Goal: find, among 12 single layers that contain selenium, a crystal whose minimum direct gap is within 0.03 eV of 1.37 eV. The minimum direct gap of each candidate is calculated separately with rev-vdW-DF2 in CP2K.

Earlier calculations already provide the mean nearest-neighbour distance for each candidate. These values are:

| candidate | mean nearest-neighbour distance (Å) |
|---|---|
| NbReSe4 | 2.544 |
| MoTeSe | 2.614 |
| WMoSe4 | 2.550 |
| ZrSeS | 2.615 |
| WMoSe3S | 2.477 |
| Sn2Se3S | 2.697 |
| Ge2TeSe | 2.677 |
| Hf3TiSe8 | 2.627 |
| W2MoSe2S4 | 2.441 |
| YGeSbSe4 | 2.719 |
| PbBi2Se4 | 2.984 |
| ScSbTeSe2 | 2.827 |

The search draws on a trend seen earlier for single layers that contain selenium: a larger mean nearest-neighbour distance mostly comes with a smaller minimum direct gap. First, PbBi2Se4 is calculated. Its minimum direct gap is 1.18 eV. Too low. Next is ScSbTeSe2, whose mean nearest-neighbour distance is smaller at 2.827 Å. Result: 1.35 eV. With this result the crystal in question is found, after two runs.